**A wanted band gap among crystals of space group P4_2/nmc**

Question: which of 8 crystals of space group P4_2/nmc reaches a band gap of 4.8 eV, within 0.2 eV? Candidates are taken one by one and calculated with HSE06@PBE in GPAW. These values rest on structures relaxed earlier with PBEsol.

The table below gives the known mean atomic mass of each candidate.

| candidate | mean atomic mass (u) |
|---|---|
| Zn3P2 | 52 |
| SnO2 | 50 |
| NaGaH4 | 16 |
| NaAlH4 | 9 |
| ZrO2 | 41 |
| CsInCl4 | 65 |
| ZrSe2 | 83 |
| NaBH4 | 6 |

Earlier results for crystals of space group P4_2/nmc show that those with a higher mean atomic mass mostly have a smaller band gap. This guides the choice of the next candidate. For NaBH4, the first candidate, the result is 7.4 eV. Since the value lies above the target, we take SnO2, whose mean atomic mass is higher at 50 u. Its result is 2.4 eV. Below the target. Next is NaGaH4, with a mean atomic mass of 16 u, which is lower. The calculation gives 4.7 eV. So this crystal meets the target 4.8 eV, and no further candidates need to be checked.